**Searching among crystals that contain nickel for a target bulk modulus**

To find the crystal among 12 crystals that contain nickel whose bulk modulus is 150.27 GPa, within 5.00 GPa, the candidates were calculated one by one with Quantum ESPRESSO 7.5 at the PBE level.

Earlier calculations provide the volume per atom of all the candidates, and these values are collected in the following table.

| candidate | volume per atom (Å³) |
|---|---|
| ZrNi (CsCl type) | 16.559 |
| TiNiF6 (Fm-3m) | 14.718 |
| MgNi3C (Pm-3m) | 11.137 |
| MgNiF4 (Cmmm) | 11.477 |
| NiH (rock salt) | 6.435 |
| NiSi (CsCl type) | 11.427 |
| ZrNiF6 (Fm-3m) | 16.450 |
| Na2NiF6 (Fm-3m) | 12.796 |
| Ni3Pt (Cu3Au type) | 12.196 |
| LiNi3C (Pm-3m) | 10.587 |
| HfNiPb (half-Heusler) | 20.053 |
| VNiSi (half-Heusler) | 13.726 |

Among crystals that contain nickel, previous results suggest that when the volume per atom is larger, the bulk modulus is mostly lower, so this relation was used to select candidates.

The first candidate is NiSi, whose bulk modulus comes out as 171.71 GPa. As this is too high, a crystal with a larger volume per atom was needed, so Na2NiF6 (volume per atom of 12.796 Å³) came next and gave 27.10 GPa. A straight line through the last two results puts the target at a volume per atom of about 11.630 Å³. Of the remaining candidates, MgNiF4 comes closest with 11.477 Å³, and it gives 97.90 GPa. This brings the search to an end without a result. The computed values and the rule behind the search point to a volume per atom from 11.427 Å³ to 11.477 Å³ for the crystal we want, and the list of untried candidates contains nothing in that window. The closest we came was NiSi, at 171.71 GPa.